**Finding the thickness of a film with (110) faces that gives Ti2ZnSn (Pmmm) a chosen mean nearest-neighbour distance**

We look for the thickness of a film with (110) faces that brings the mean nearest-neighbour distance of Ti2ZnSn (Pmmm) to 2.7827 Å, allowing a tolerance of 0.0030 Å. The calculations use PBE in SIESTA. Calculations are available only at 4.7, 7.1, 9.5 and 11.8 Å, so the answer has to be one of these settings.

We begin at 9.5 Å and obtain 2.8099 Å. The value is above the target. With only one point we cannot tell the direction, so we try 4.7 Å as well, which gives 2.7561 Å. Since the target falls between the values at 4.7 Å and 9.5 Å, we try 7.1 Å, which lies in between, and obtain 2.7828 Å. That is close enough to 2.7827 Å, and the search stops after three runs.

The complete sequence of runs is set out in the following table.

```
thickness (Å)  mean nearest-neighbour distance (Å)
9.5                                         2.8099
4.7                                         2.7561
7.1                                         2.7828
```